# Determination of the thickness of a film with (110) faces at which GaP (zinc blende) attains a target ionisation energy

To locate the thickness of a film with (110) faces giving an ionisation energy of 5.634 eV (within 0.010 eV) for GaP (zinc blende), a series of r2SCAN calculations was run in GPAW. Before the properties were calculated, each structure had been relaxed at the PBEsol level. The grid of settings comprised 3.8, 7.7, 11.5 and 15.4 Å only.

The initial setting was 3.8 Å, giving 5.845 eV. The starting run was made at the end of the available range, and its value was too high. Only settings on one side were left, and 7.7 Å was tried next. It gave 5.641 eV. This lay close enough to the target of 5.634 eV, and the search stopped after two runs.